# Finding the share of In replaced by Al at which InSe (rock salt) reaches a target mean nearest-neighbour distance

Here the share of In replaced by Al is varied until the calculated mean nearest-neighbour distance of InSe (rock salt) lies within 0.010 Å of 2.940 Å. All runs use PBEsol in SIESTA 5.4.2. Calculations are limited to a fixed set of settings, namely 0, 25, 50, 75 and 100 %.

Starting at 100 %, the workflow obtains 2.727 Å. With the starting setting at the edge of what is available and its result below the target, the search can only proceed in one direction. It moves to 50 %, where the calculation returns 2.843 Å. From the last two points, a linear estimate places the target at roughly 8 %. The run at 0 %, the closest setting on offer, returns 2.937 Å. The result is within the tolerance, so the workflow accepts it and stops the search.

Taken together, the runs described in this section are summarised below in the order in which they were made.

| share replaced (%) | mean nearest-neighbour distance (Å) |
|---|---|
| 100 | 2.727 |
| 50 | 2.843 |
| 0 | 2.937 |